**Which biaxial strain in the (001) plane brings TlAgI2 (I4/mcm) to the desired band gap**

I looked for the biaxial strain in the (001) plane at which TlAgI2 (I4/mcm) has a band gap of 1.97 eV, allowing 0.01 eV either way, using mBJ in VASP. All structures had first been relaxed with PBEsol, and the calculations were made on those. Runs are possible only at the following settings: -1, -0.5, 0, +0.5 and +1 %.

At 0 %, the first calculation gave 1.99 eV.

This value is too high. As one run does not show which way to go, I tried +0.5 % next, which gave 1.97 eV.

As this is within the tolerance, no further runs were needed. The search took two runs in total.